## The biaxial strain in the (001) plane at which Al3InCd2O8 (Cm) reaches a desired mean nearest-neighbour distance

This search asks which biaxial strain in the (001) plane gives Al3InCd2O8 (Cm) a mean nearest-neighbour distance of 1.9653 Å, to within 0.0009 Å. Each step is a PBEsol calculation in VASP 6.6.1. We can compute the crystal only at 0, +1.5, +3 and +4.5 %.

The search opens at +3 % with a result of 1.9605 Å. So far the result is too low, and physics points the way: stretching a crystal usually moves its atoms apart. The search therefore tries +4.5 % and obtains 1.9650 Å. That is within the tolerance, so the search stops here.